## Finding a crystal with a set band gap among crystals of space group Pmm2 that contain oxygen

Search over 8 crystals of space group Pmm2 that contain oxygen for a band gap of 1.97 eV, to within 0.06 eV. Calculations: PBE in ABINIT, one crystal at a time. Geometries: taken from a prior relaxation with PBEsol. Each candidate's mean atomic mass, known beforehand, is listed below.

| candidate | mean atomic mass (u) |
|---|---|
| Ba2TiSnO6 | 53.72 |
| Sr2HfTiO6 | 49.76 |
| BaSrZr2O6 | 50.34 |
| Nb2O5 | 37.97 |
| Sr2TiSnO6 | 43.78 |
| TiSnPb2O6 | 67.70 |
| BaHf2PbO6 | 79.75 |
| KHf2BiO6 | 70.11 |

Within crystals of space group Pmm2 that contain oxygen, earlier results suggest that a higher mean atomic mass mostly means a larger band gap. Candidates picked with that in mind. Began with Sr2HfTiO6 and got 2.47 eV. Result above target. Next candidate Nb2O5, whose mean atomic mass of 37.97 u is lower. It gives 1.44 eV. From a linear estimate the target should lie at a mean atomic mass of about 44.04 u. The nearest candidate still untried is Sr2TiSnO6, at 43.78 u, which gives 2.29 eV. No crystal found. From what has been calculated, and from the rule the search followed, a suitable crystal ought to have a mean atomic mass somewhere between 37.97 u and 43.78 u. None of the candidates not yet tried sits in that interval. The nearest value obtained was that of Sr2TiSnO6, 2.29 eV.